Calculations with GFN1-xTB in tblite were used to determine at which share of Si replaced by Ge the band gap of Si4SnC5 (I-4m2) came to 2.016 eV, within 0.030 eV. Runs were possible at 0, 25, 62.5, 87.5 and 100 % and at no intermediate or further settings.

The search began at 0 %, which gave 1.824 eV. Since the first run was at the limit of the range and gave too low a value, every remaining candidate lay on one side of it. The following run used 62.5 % and returned 2.191 eV. A straight line through the last two runs reached the target at about 33 %. The nearest available setting was 25 %, which gave 2.035 eV. The result lay within the tolerance of the target, so the search for 2.016 eV was complete after three runs.